Searching crystals of four elements for a target transverse speed of sound

The question is which of 14 crystals of four elements has a transverse speed of sound of 2.26 km/s, within 0.10 km/s. We calculate the transverse speed of sound one candidate at a time with r2SCAN in VASP.

We already have the volume per atom of every candidate from earlier calculations. The table sums it up.

| candidate | structure | volume per atom (Å³) |
|---|---|---|
| Ba2TiNbO6 | Fm-3m | 13.518 |
| AlGa2InSb4 | Cm | 30.533 |
| Mg2AlCuTe4 | I-42m | 30.476 |
| ScCdPS | R3m | 25.691 |
| CuGePF | P4/mmm | 14.621 |
| AlGa2Ag3S6 | P31m | 18.665 |
| Al3GaSb2As2 | Cmm2 | 26.001 |
| BaCaNb2O6 | Fm-3m | 13.296 |
| K4NiPdAs4 | C2/m | 27.320 |
| In3CuP2Te2 | P-4m2 | 27.922 |
| Ga6SbAsP4 | C222 | 21.927 |
| Ba2NbAlO6 | Fm-3m | 12.669 |
| Mg2Al3GaO8 | R-3m | 9.662 |
| Mg4SiSnO8 | F-43m | 10.352 |

The choice is guided by earlier results for crystals of four elements, where a larger volume per atom usually came with a lower transverse speed of sound.

1. First up is Ba2NbAlO6, with a transverse speed of sound of 4.05 km/s.
2. Since the value is too high, we try Al3GaSb2As2, which has a larger volume per atom of 26.001 Å³. Result: 2.97 km/s.
3. The result is above target, so a larger volume per atom is called for. Mg2AlCuTe4 has 30.476 Å³ and comes out at 2.03 km/s.
4. That is too low, so we move to a crystal with a smaller volume per atom: In3CuP2Te2, at 27.922 Å³. It gives 2.25 km/s.

The search is done, since this crystal is the match. Total: four runs.